ZnHgTeSe (P3m1): the share of Te replaced by S for a given density

This search looks for the share of Te replaced by S that gives ZnHgTeSe (P3m1) a density of 6.387 g/cm³ ± 0.010 g/cm³. The runs are made with PBE in the unnamed plane-wave code. Runs are possible only at 0, 33.3, 66.7 and 100 %.

The first run is at 100 % and gives 6.240 g/cm³. The first run used a setting at one end of the range. Its value was too low. Only settings on one side remain. The next run uses 66.7 %. It gives 6.384 g/cm³. The result is close enough to the target. No further runs are needed.